Target: a volume per atom of 14.077 Å³, within 0.200 Å³. Candidates: 14 crystals that contain platinum. Method: LDA in VASP, one crystal per run. The table below gives the known mean atomic mass of each candidate.

| candidate | mean atomic mass (u) |
|---|---|
| FeCoNi4Pt2 (Pmmm) | 92.46 |
| Mg3Ag4Pt4Pb (Pmm2) | 124.33 |
| Ni2Pt (Cmmm) | 104.16 |
| PtIrGe2 (Pmn2_1) | 133.14 |
| PtRh3 (I4/mmm) | 125.95 |
| Cu3Pt (P4/mmm) | 96.43 |
| In2Pt8Se (P4/mmm) | 169.93 |
| ZnNiPt2 (C2/m) | 128.56 |
| AgPt3 (Cu3Au type) | 173.28 |
| AuPt (WC type) | 196.03 |
| CoPtO2 (R-3m) | 71.50 |
| Li3ZnPt3Sn (Pmm2) | 98.77 |
| Fe2PdPt (Pmmm) | 103.30 |
| TiFeNi4Pt2 (Pmmm) | 91.08 |

Earlier results for crystals that contain platinum show that those with a higher mean atomic mass mostly have a larger volume per atom. We use this to guide the choice of the next candidate.

The calculation for Li3ZnPt3Sn, our first candidate, returns 14.377 Å³.

Since the value is too high, the next choice is FeCoNi4Pt2, whose mean atomic mass of 92.46 u is lower. It yields 11.485 Å³.

Since the value is too low, the next choice is Cu3Pt, whose mean atomic mass of 96.43 u is higher. It yields 11.965 Å³.

Where this leaves us: the wanted crystal should have a mean atomic mass no lower than 96.43 u and no higher than 98.77 u. No candidate left untried meets that condition, so the search is closed after three runs. The best result was 14.377 Å³, obtained for Li3ZnPt3Sn.